Adjusting the pressure to reach a target lattice parameter a in Ti2NiPdSi4 (Pm)

The question was at which pressure the lattice parameter a of Ti2NiPdSi4 (Pm) comes to 4.714 Å, within 0.002 Å. I answered it by calculations with PBEsol in the unnamed plane-wave code. Please keep in mind that the runs are restricted to 0, 1.5, 3 and 4.5 GPa.

At 0 GPa, the first calculation gave 4.728 Å. It is known that pressure usually shortens the lattice parameters. As the value was too high, the next run used 1.5 GPa, and the result was 4.718 Å.

Since the last step helped but did not go far enough, I continued to 3 GPa, which gave 4.709 Å. Neither 1.5 GPa nor 3 GPa gives a result within the tolerance, although these two settings are neighbours and their results lie on either side of 4.714 Å. Of the two, 1.5 GPa comes closest with 4.718 Å. Interpolating linearly between them would put 4.714 Å at about 2.2 GPa.